### ZrTiTe2N (single layer): mean nearest-neighbour distance as controlled by biaxial strain in its plane

Target: a mean nearest-neighbour distance of 2.498 Å ± 0.001 Å for ZrTiTe2N (single layer). The setting varied is biaxial strain in its plane, and each run is a PBE calculation in CP2K. The available settings are limited to -0.75, 0, +0.75 and +1.5 %.

Run 1 is at 0 % and gives 2.506 Å.
It is known that stretching a crystal usually moves its atoms apart. As the value at this point was too high, −0.75 % was chosen next and returned 2.498 Å.
This is within the tolerance of the target, so the search ends here.